The search is for one of 13 crystals of space group P4/mmm with a maximum zone-centre phonon frequency without LO shift of 471.6 cm⁻¹, give or take 20.0 cm⁻¹. Each candidate is calculated in turn with PET-MAD-S 1.6+D3(BJ) in UPET.

The mean atomic mass of every candidate is already known:

| candidate | mean atomic mass (u) |
|---|---|
| ScAlN2 | 25 |
| SrLi4Se2F2 | 35 |
| K4SrSe2F2 | 49 |
| InAlN2 | 42 |
| RbN3 | 32 |
| CsKF2 | 53 |
| Cs2CdCl2F2 | 70 |
| Na4SrSe2F2 | 42 |
| Rb2CdCl2F2 | 56 |
| Mg4SiGe | 33 |
| SrCa2SbN | 61 |
| SrCa2AsN | 51 |
| Rb5PF2 | 62 |

Among crystals of space group P4/mmm, a higher mean atomic mass has mostly gone together with a lower maximum zone-centre phonon frequency without LO shift in earlier results. That helps decide which candidate to try.

SrCa2SbN goes first, and its maximum zone-centre phonon frequency without LO shift comes out at 324.1 cm⁻¹. The result is below the target, so we turn to a crystal with a lower mean atomic mass, namely Rb2CdCl2F2 (56 u), which gives 354.1 cm⁻¹. Drawing a straight line through the last two points suggests a mean atomic mass of roughly 36 u. The nearest remaining candidate is SrLi4Se2F2 (35 u), which gives 462.8 cm⁻¹. That matches the target of 471.6 cm⁻¹, so this crystal is the one the search was after.